Among 9 sheets that contain tin, we look for one with an effective hole mass of 1.67 mₑ, within 0.03 mₑ. Each candidate is calculated in turn with LDA in GPAW.

The candidates and their minimum direct gaps, as found in earlier calculations, are these:

```
candidate          form  minimum direct gap (eV)
ScSnSbTe4  single layer                     0.53
SnS2           4 layers                     1.57
Sc2SnTe4   single layer                     0.82
HgSnSe2    single layer                     1.40
CdSnSe2    single layer                     1.68
Ba2GeSnS4  single layer                     0.57
Sn2TeSe    single layer                     0.48
SnS        single layer                     1.24
SnSe       single layer                     0.54
```

The choice of candidate follows a pattern seen earlier for sheets that contain tin. Where the minimum direct gap is larger, the effective hole mass is mostly larger as well.

1. Starting with Sn2TeSe, we obtain an effective hole mass of 0.07 mₑ.
2. This is too low, so a crystal with a larger minimum direct gap is next: SnS2, with 1.57 eV. It gives 1.67 mₑ.

This result lies within the tolerance, which identifies the crystal being searched for.